Among 9 films with (110) faces that contain iridium, I searched for one with a surface energy within 0.06 J/m² of 3.08 J/m², calculating the candidates one at a time with r2SCAN in VASP.

The following table shows, for every candidate, the mean nearest-neighbour distance known from earlier calculations.

<table>
<tr><th>candidate</th><th>crystal structure</th><th>film</th><th>mean nearest-neighbour distance (Å)</th></tr>
<tr><td>Ir(110)</td><td>fcc</td><td>8.1 Å</td><td>2.61</td></tr>
<tr><td>IrGeP(110)</td><td>Pmn2_1</td><td>10.1 Å</td><td>2.33</td></tr>
<tr><td>Ta2NbIr(110)</td><td>Heusler</td><td>4.5 Å</td><td>2.64</td></tr>
<tr><td>LiGa2Ir(110)</td><td>Heusler</td><td>6.4 Å</td><td>2.57</td></tr>
<tr><td>Al2RhIr(110)</td><td>P4/mmm</td><td>10.5 Å</td><td>2.54</td></tr>
<tr><td>Al2CuIr(110)</td><td>Cmme</td><td>6.4 Å</td><td>2.51</td></tr>
<tr><td>NiIrSiGe(110)</td><td>Pmm2</td><td>4.5 Å</td><td>2.38</td></tr>
<tr><td>YIr(110)</td><td>CsCl type</td><td>9.6 Å</td><td>2.88</td></tr>
<tr><td>MgIr2Si(110)</td><td>Heusler</td><td>6.3 Å</td><td>2.53</td></tr>
</table>

For films with (110) faces that contain iridium, earlier results indicate that a larger mean nearest-neighbour distance mostly goes with a higher surface energy, and I chose the candidates with this in mind.

The first candidate is IrGeP(110), and its surface energy comes out as 1.38 J/m². Too low, so I looked for a larger mean nearest-neighbour distance and took Ir(110) (2.61 Å). The result is 3.06 J/m². I therefore take this crystal as the answer to the search, after two runs in total.